The question was at which pressure the lattice parameter c of ScGaIn2N4 (Cm) came to 5.91 Å, within 0.01 Å. This was answered by PET-OMAD-S calculations in UPET. We could run the calculations at 0, 2.5, 5 and 7.5 GPa, and at no other settings.

The first run, at 5 GPa, gave 5.88 Å. Since the value was too low and pressure usually shortens the lattice parameters, the setting was moved to 0 GPa. That run gave 5.94 Å.

A straight line through the last two runs reached the target at about 2.5 GPa. The nearest available setting was 2.5 GPa, which gave 5.91 Å. This result was close enough to the target of 5.91 Å, within the tolerance, and the search was finished.